### Selecting one of the crystals that contain germanium by its minimum direct gap

Among 9 crystals that contain germanium, I looked for one with a minimum direct gap of 4.046 eV within 0.200 eV, calculating the minimum direct gap with WC in SIESTA for one candidate at a time.

From earlier calculations, I compiled the mean nearest-neighbour distance of all candidates, as listed below.

| candidate | structure | mean nearest-neighbour distance (Å) |
|---|---|---|
| GeC2O6 | C222 | 1.4360 |
| Sc2SiGeO7 | Cm | 1.7600 |
| SiGeO4 | I-4 | 1.6655 |
| TlGeI3 | Cmcm | 3.0769 |
| Zr2HfGeO8 | Cm | 1.9896 |
| GeSnO4 | Cmmm | 1.9485 |
| Cs2GeSnBr6 | P4/m | 2.9766 |
| TiGe2O6 | C2 | 1.7754 |
| GeSe2 | P3_121 | 2.4277 |

Among crystals that contain germanium, a larger mean nearest-neighbour distance has in earlier calculations mostly gone together with a smaller minimum direct gap, and I relied on this to choose the next candidate.

I started the search with Cs2GeSnBr6, whose minimum direct gap came out as 0.360 eV. The result lies below the target, which calls for a smaller mean nearest-neighbour distance. I took Sc2SiGeO7, at 1.7600 Å, and its calculation gave 4.630 eV. Drawing a straight line through the two most recent points, I expect the target at a mean nearest-neighbour distance of roughly 1.9264 Å. I therefore calculated GeSnO4, whose mean nearest-neighbour distance of 1.9485 Å is the closest left, and obtained 0.316 eV. A linear estimate from the last two results places the target near a mean nearest-neighbour distance of 1.7855 Å. The nearest remaining candidate is TiGe2O6, with 1.7754 Å, which gave 4.003 eV. This matches the target of 4.046 eV within the tolerance, so the search ended here after four runs.